## Exercise: choosing from crystals of space group P-3m1 by volume per atom

We searched among 10 crystals of space group P-3m1 for one with a volume per atom of 15.76 Å³, within 0.40 Å³, calculating the volume per atom of one candidate at a time with MACE-MPA-0 in MACE.

The known mean atomic mass of each candidate is given below.

| candidate | mean atomic mass (u) |
|---|---|
| LuScGa2O6 | 45.5 |
| Li6NCl3 | 16.2 |
| Ga3InCu4O8 | 44.1 |
| Zr2HfS6 | 61.5 |
| Hf5MoC4 | 103.6 |
| Hf2Nb | 150.0 |
| Ti3CN2 | 30.6 |
| In2Au3 | 164.1 |
| ZrPb2O6 | 66.8 |
| Y2O3 | 45.2 |

For crystals of space group P-3m1, earlier results indicated that a higher mean atomic mass mostly went with a larger volume per atom. We used this to choose among the candidates.

The search started with Ga3InCu4O8. Its volume per atom was 12.24 Å³.

The value lay below the target, so the search moved to a higher mean atomic mass. For Hf5MoC4, with 103.6 u, the calculation gave 14.73 Å³.

Since the value was below the target, the search moved to a higher mean atomic mass with Hf2Nb, at 150.0 u, which gave 21.14 Å³.

After three runs, the search was stopped. The results gathered and the guiding rule placed the mean atomic mass of the wanted crystal between 103.6 u and 150.0 u, but no remaining candidate had a value there. Of the crystals computed, Hf5MoC4 came closest, with 14.73 Å³.